The target is an effective hole mass of 1.54 mₑ, within 0.06 mₑ, among 10 crystals that contain lithium. We evaluate the candidates singly with LDA in GPAW. The crystal structures stem from an earlier PBEsol relaxation.

The following table collects the band gap of the candidates, taken from earlier calculations.

| candidate | structure | band gap (eV) |
|---|---|---|
| Li2TaNbO6 | R3 | 3.45 |
| LiAlCd2Te4 | I-42m | 1.43 |
| LiAlO2 | P4_12_12 | 4.63 |
| Li3BiO4 | Pmn2_1 | 1.30 |
| LiHgAs3O6 | R3 | 2.00 |
| LiClO4 | P4_2/nmc | 5.42 |
| LiInO2 | P4_12_12 | 1.68 |
| Li2PdH4 | I4/mmm | 1.04 |
| Li5PS4Cl2 | Amm2 | 2.54 |
| Li2PbO3 | Cmc2_1 | 1.07 |

Earlier results for crystals that contain lithium show that those with a larger band gap mostly have a larger effective hole mass. This guides the choice of candidates.

The first candidate is LiClO4, and its effective hole mass comes out as 2.52 mₑ. Since the value lies above the target, we choose a smaller band gap and calculate Li2TaNbO6 (3.45 eV), which gives 2.13 mₑ. Too high. The next candidate, LiHgAs3O6, has a smaller band gap (2.00 eV) and yields 1.50 mₑ. With this result the search finds its crystal and stops after three runs.